Our question is which of 9 crystals of four elements has an effective electron mass equal to 0.43 mₑ, within a tolerance of 0.03 mₑ. We answer it by calculating one candidate at a time, with r2SCAN+D3(BJ) in the unnamed code. The geometry of each crystal was fixed in advance by a relaxation with PBE+D3(BJ).

We start from earlier calculations, which provide the band gap of each candidate. The following table summarizes them.

```json
[
  {"candidate": "LiGeH3O3", "structure": "Pna2_1", "band gap (eV)": 4.01},
  {"candidate": "CaMg2HgO4", "structure": "R3m", "band gap (eV)": 1.62},
  {"candidate": "ZrHfSn2S8", "structure": "Pm", "band gap (eV)": 1.14},
  {"candidate": "Bi3SbTe5Se", "structure": "Cm", "band gap (eV)": 0.37},
  {"candidate": "SrHgPBr", "structure": "Pmm2", "band gap (eV)": 0.66},
  {"candidate": "Zr2Cd2P3Cl3", "structure": "C2/m", "band gap (eV)": 1.04},
  {"candidate": "In6TeSe2S3", "structure": "Cm", "band gap (eV)": 0.78},
  {"candidate": "LiSiH3O3", "structure": "Pna2_1", "band gap (eV)": 5.16},
  {"candidate": "Ga2In2TeSe3", "structure": "R3m", "band gap (eV)": 0.31}
]
```

Within crystals of four elements, earlier results show that the effective electron mass is mostly larger when the band gap is larger. This observation guides the choice that follows.

A first calculation is made for Ga2In2TeSe3. The result is 0.08 mₑ. Because this is too low, the next run is for CaMg2HgO4, a crystal with a larger band gap (1.62 eV). It yields 0.43 mₑ. Since the value lies within the tolerance, this is the crystal we set out to find. In total the search required two runs.